We ask at which pressure the volume per atom of TiNiSn (half-Heusler) reaches 16.58 Å³ within 0.04 Å³, and answer this with PBEsol calculations in Quantum ESPRESSO. We compute this quantity only at 0, 2.5, 5 and 7.5 GPa.

The search begins at 0 GPa, which yields 16.86 Å³. With the current value too high, we turn to 2.5 GPa, because pressure lowers the volume per atom. This run yields 16.56 Å³. With this value inside the tolerance around the target of 16.58 Å³, the search concludes.